Aim: find the shear strain between [110] and [001] at which ZrC (rock salt) has a Fermi velocity of 5.504 ×10⁵ m/s, within 0.010 ×10⁵ m/s. The runs use LDA in Quantum ESPRESSO 7.5. Worth bearing in mind that runs are limited to 0, +1.12, +2.25 and +3.38 %.

First run at 0 %: 5.613 ×10⁵ m/s. As the opening run used the end-most setting and the result was too high, the search can only go one way from here. +1.12 % gave 5.502 ×10⁵ m/s. That meets the target: +1.12 %, with 5.502 ×10⁵ m/s, after two runs in all. Exactly 5.504 ×10⁵ m/s would fall at about +1.10 %, interpolating between the runs.